At which biaxial strain in the (111) plane does the strain normal to the plane of Mg4TeSe3 (Pm-3m) reach 0.624 %? A deviation of 0.100 % is allowed. The runs use PET-OMat-S in UPET. The settings at which a calculation may be performed are restricted to -2, -1, +1 and +2 %.

Start at +2 %. The result is -1.190 %.

So far the result was too low. It is known that a crystal that is stretched in a plane usually gets thinner across it. That pointed to -1 % as the next setting. The run gave 0.592 %. The target is met within the tolerance. That ends the search after two runs.